Calculations with WC in Quantum ESPRESSO are used to search 14 crystals of three elements for one with a density of 7.78 g/cm³, within 0.20 g/cm³. Only one candidate is calculated at a time.

The mean atomic mass of each candidate is already known and is listed below.

```json
[
  {"candidate": "NaAlSi", "structure": "P4/nmm", "mean atomic mass (u)": 26.02},
  {"candidate": "ScAlP2", "structure": "P3m1", "mean atomic mass (u)": 33.47},
  {"candidate": "Sc2BC2", "structure": "I4/mmm", "mean atomic mass (u)": 24.95},
  {"candidate": "Al2SbAs", "structure": "P4/mmm", "mean atomic mass (u)": 62.66},
  {"candidate": "ScAlAg2", "structure": "Heusler", "mean atomic mass (u)": 71.92},
  {"candidate": "Mg2ZnO3", "structure": "Immm", "mean atomic mass (u)": 27.00},
  {"candidate": "SrRuO3", "structure": "cubic perovskite", "mean atomic mass (u)": 47.34},
  {"candidate": "YAl2Si2", "structure": "P-3m1", "mean atomic mass (u)": 39.81},
  {"candidate": "Al2InBi3", "structure": "P3m1", "mean atomic mass (u)": 132.62},
  {"candidate": "PbSb2O6", "structure": "P-31m", "mean atomic mass (u)": 60.75},
  {"candidate": "CdHgS2", "structure": "P4/mmm", "mean atomic mass (u)": 94.28},
  {"candidate": "TaFeSb", "structure": "half-Heusler", "mean atomic mass (u)": 119.52},
  {"candidate": "LiCdP", "structure": "half-Heusler", "mean atomic mass (u)": 50.11},
  {"candidate": "CoPdO2", "structure": "R-3m", "mean atomic mass (u)": 49.34}
]
```

Earlier results for crystals of three elements show that those with a higher mean atomic mass mostly have a higher density. This is used to guide the choice of the next candidate.

The first candidate is Al2SbAs, and its density is found to be 4.99 g/cm³. A value below the target calls for a crystal with a higher mean atomic mass. The choice falls on CdHgS2 (94.28 u), which yields 7.77 g/cm³. This crystal is therefore the one sought, and the search is ended.